This section searches 10 crystals that contain molybdenum for a longitudinal speed of sound of 6.5 km/s within 0.1 km/s, calculating one candidate after another with MACE-MPA-0 in MACE 0.3.16. For every candidate the mean atomic mass is available in advance:

| candidate | structure | mean atomic mass (u) |
|---|---|---|
| WMoSi4 | I4_1/amd | 65.36 |
| MoSb | CsCl type | 108.86 |
| AlCoMo2 | F-43m | 69.45 |
| NiPtMo | Imm2 | 116.57 |
| TiNbMo2N4 | Cm | 48.59 |
| Ta2Co7Mo4 | R3m | 89.09 |
| ZrNbMo2 | Heusler | 94.01 |
| TiAl2Mo | Pmmm | 49.45 |
| AlMoN2 | Pmma | 37.74 |
| TaMo2N3 | R32 | 69.15 |

The choice is guided by earlier results for crystals that contain molybdenum, in which a higher mean atomic mass was mostly accompanied by a lower longitudinal speed of sound.

Run 1: WMoSi4, 8.1 km/s.

The result exceeds the target. The next candidate has a higher mean atomic mass: ZrNbMo2 (94.01 u), giving 5.2 km/s.

A straight line through the last two results puts the target at a mean atomic mass of about 81.17 u. Of the crystals left, Ta2Co7Mo4 comes nearest, with 89.09 u, and gives 5.4 km/s.

A linear estimate gives about 62.03 u for the mean atomic mass required. Among the candidates not yet calculated, TaMo2N3 is closest at 69.15 u. Its result is 7.5 km/s.

From a straight line through the two latest results, the mean atomic mass sought is about 78.65 u, so AlCoMo2, whose mean atomic mass of 69.45 u is nearest among those remaining, is calculated next. It gives 6.1 km/s.

Outcome after five runs: no match. Expected range of mean atomic mass, from the results and the search rule: 69.15 u to 69.45 u. Untried candidates in this range: none. Closest result: AlCoMo2, at 6.1 km/s.